### Search for a target mean nearest-neighbour distance in a set of crystals of space group I4mm

The aim is to find, among 12 crystals of space group I4mm, a crystal whose mean nearest-neighbour distance is 2.4743 Å to within 0.0200 Å. Candidates are calculated one after another using PET-OMat-S in UPET. The candidates and their mean atomic mass, which is already known, are given below.

```
candidate,mean atomic mass (u)
Sc2Hf2CuAg3,104.3
Ba4Pd8Sb4PN3,98.0
LuCo2GeSn,96.8
Ce2GaSb4As,114.0
DyCo2GeSn,94.3
HfMoS5,62.1
Al3NiW,64.7
LaIrGe3,109.8
LaRhSn3,119.6
GaNiSn,82.4
Fe2Co2Ni3,57.9
YGaInN3,52.6
```

Among crystals of space group I4mm, a higher mean atomic mass has in earlier results mostly gone together with a larger mean nearest-neighbour distance. The search makes use of this tendency.

1. The search starts with Sc2Hf2CuAg3, and the result is 2.8845 Å.
2. The result is too high, so a crystal with a lower mean atomic mass is taken next: Al3NiW, with a mean atomic mass of 64.7 u. It gives 2.5950 Å.
3. Since the value exceeds the target, the next candidate has a lower mean atomic mass. This is Fe2Co2Ni3 (57.9 u), which yields 2.4797 Å.

This is the crystal that was sought, and the search ends here.